We search 15 films with (001) faces for one with an ionisation energy of 7.4 eV, within 0.1 eV, and calculate the ionisation energy with PBE in GPAW for one candidate at a time. The crystal structures come from an earlier relaxation with PBEsol. The candidates and their band gaps, known from earlier calculations, appear in the table.

| candidate | crystal structure | film | band gap (eV) |
|---|---|---|---|
| Li3Ag2I5(001) | – | 15 Å, Ag at the surface | 1.03 |
| Ta3In3Se4O8(001) | – | 8 Å, Se at the surface | 0.40 |
| Zn3W3Se4O8(001) | – | 7 Å, Se at the surface | 0.34 |
| AgAsO2(001) | C2 | 6.3 Å | 2.24 |
| YGaO3(001) | C2/m | 18.1 Å | 1.73 |
| CsCNO(001) | Pnma | 11.2 Å | 4.44 |
| ZnSiO3(001) | C2/m | 11.0 Å | 2.93 |
| Ta2VN5(001) | – | 10 Å, V at the surface | 0.97 |
| HfO2(001) | rutile | 6.4 Å | 4.19 |
| GaN(001) | rock salt | 8.4 Å | 0.41 |
| ZrGeO4(001) | I4_1/a | 10.5 Å | 3.91 |
| Zr3Ge2O10(001) | – | 8 Å, Ge at the surface | 2.52 |
| CO2(001) | P4_12_12 | 5.6 Å | 5.39 |
| TiO2(001) | P4_2/mnm | 7.4 Å | 1.61 |
| YNbO4(001) | P2/c | 10.5 Å | 3.50 |

The search relies on earlier results for films with (001) faces, in which a larger band gap mostly comes with a higher ionisation energy.

1. Our first calculation, for TiO2(001), yields an ionisation energy of 5.7 eV.
2. To bring the value up, we take ZrGeO4(001), a crystal with a larger band gap of 3.91 eV. The result is 7.5 eV.

The result identifies this crystal as the one sought, which completes the search.